**ZrHf3O8 (P-42m): search over share of Hf replaced by Ti for a target density**

Task: find the share of Hf replaced by Ti at which the density of ZrHf3O8 (P-42m) reached 7.80 g/cm³, within 0.20 g/cm³. Calculations were run with SevenNet-l3i5 in SevenNet. Settings available for the runs: 0, 33.3, 66.7 and 100 %. Nothing in between could be run.

A first calculation at 66.7 % gave 6.37 g/cm³.

Too low. With only one point the direction was not known, so a second run followed at 33.3 %, giving 7.84 g/cm³.

The result lay within the tolerance, so the search stopped there.